There are 13 candidates, all films that contain selenium. The goal is an electron affinity of 4.088 eV, with a tolerance of 0.050 eV. Calculations use HSE06@PBE in GPAW, one crystal at a time. All crystal structures come from an earlier relaxation with PBE.

Known values of the band gap, from earlier calculations, are as follows:

```
candidate	crystal structure	film	band gap (eV)
GaPSe4(100)	I-4	12.0 Å	2.206
In2Se3(100)	Imm2	4.2 Å	2.647
Mg3Te2Se(10-10)	P6_3mc	7.8 Å	3.010
Pb6Se5S(010)	C2/m	19.7 Å	0.732
ZnSe(10-10)	wurtzite	7.0 Å	2.751
Hf5Se2O8(001)	–	13 Å, Se at the surface	3.363
SnPbSeS(11-20)	R3m	8.5 Å	1.483
Cd2SeS(11-20)	P3m1	8.6 Å	2.455
CdPbSeS(11-20)	R3m	6.2 Å	2.736
NaLiSe(110)	–	10 Å, Li at the surface	3.117
ZnCdTeSe(11-20)	R3m	4.4 Å	2.816
Ge2SnTeSe2(11-20)	P3m1	4.2 Å	1.542
CdHgSeS(11-20)	–	8 Å, Se at the surface	1.761
```

Earlier results cover films that contain selenium. In these, the electron affinity is mostly smaller where the band gap is larger. The search uses this as a guide.

1. The first candidate is CdHgSeS(11-20). Its electron affinity comes out at 4.341 eV.
2. The result is too high. Next is GaPSe4(100), with a larger band gap (2.206 eV). It gives 4.245 eV.
3. The linear estimate calls for a band gap near 2.934 eV. The closest remaining candidate is Mg3Te2Se(10-10), with 3.010 eV. The result is 3.199 eV.
4. A straight line through the last two results points to a band gap of roughly 2.327 eV. Among those left, Cd2SeS(11-20) is nearest with 2.455 eV. Its result is 4.138 eV.

This crystal fits the requirement. No further candidates are needed.